# A target elastic constant C33 among crystals of space group I4_1/amd

We want a crystal among 16 crystals of space group I4_1/amd whose elastic constant C33 is 604.57 GPa to within 20.00 GPa. Each candidate is calculated separately with PET-OMat-S in UPET 0.3.1.

Known volumes per atom from earlier calculations, one per candidate:

| candidate | volume per atom (Å³) |
|---|---|
| LiBiTe2 | 30.16 |
| Co3Ni2Pt | 11.71 |
| ScCd2 | 22.01 |
| VPbO4 | 14.73 |
| HfZnN2 | 11.60 |
| Na2NiCl4 | 23.91 |
| MoB | 10.38 |
| TiSiS4 | 19.69 |
| HfNiN2 | 10.56 |
| NiAg | 14.14 |
| ScZn2 | 17.29 |
| HfCuN2 | 11.57 |
| TaVC2 | 10.27 |
| Si2Ge | 21.38 |
| NiPd | 13.19 |
| Si2Sn | 25.08 |

Earlier calculations on crystals of space group I4_1/amd show volumes per atom and elastic constants C33 mostly moving in opposite directions: a larger volume per atom tends to come with a lower elastic constant C33. The search relies on this.

We begin with NiAg. Its elastic constant C33 comes out as 173.71 GPa.

This is too low, so the next candidate has a smaller volume per atom: TaVC2, at 10.27 Å³. It gives 596.52 GPa.

With this result, the crystal fits the target of 604.57 GPa, and no further candidates are needed. The search took two runs.